Using CP2K with LDA, we vary the biaxial strain in its plane for ZnBi2Te4 (single layer) until its electron affinity comes to 4.688 eV, within 0.010 eV. Runs are possible only at 0, +1.2, +2.4 and +3.6 %, so the answer is limited to these settings.

The search begins at 0 %, which gives 4.626 eV.

Run one was made at the edge of the available settings. Its value was too low, which leaves settings on one side only. Setting +2.4 % comes next and gives 4.694 eV.

This is within the tolerance, so the search stops here.